This section determines the pressure at which the lattice parameter a of FeSi (P2_13) reaches 4.398 Å, within 0.004 Å. The question is answered by calculations with PET-OMat-S in UPET. Only the settings 0, 4, 8 and 12 GPa are accessible to calculation.

The search begins at 0 GPa, where the result is 4.446 Å. It is known that pressure usually shortens the lattice parameters. As the value at this stage is too high, the search proceeds to 8 GPa, which gives 4.397 Å.

This value lies within the tolerance, and the search concludes. The exact target of 4.398 Å would, according to interpolation between the runs, be attained at about 7.84 GPa.